We want to find the share of Zn replaced by Hg at which ZnTe (zinc blende) has a bulk modulus of 47.09 GPa, give or take 0.40 GPa. To get there we run PBEsol calculations in VASP. The list of possible settings is short: 0, 25, 50, 75 and 100 %. Nothing outside that list can be run.

Starting at 75 %, we get 43.86 GPa. The result is too low, and we need a second point to know which way to move. At 50 % we get 45.97 GPa.

Putting a straight line through the last two results puts the target at roughly 37 %. The closest setting is 25 %, and there we get 47.95 GPa. So the search ends without a setting that works. The results for 25 % and 50 % sit on either side of 47.09 GPa, and each is outside the tolerance. Of the two, 25 % comes closest, with 47.95 GPa. Drawing a straight line between them, we would reach the target at roughly 36 %.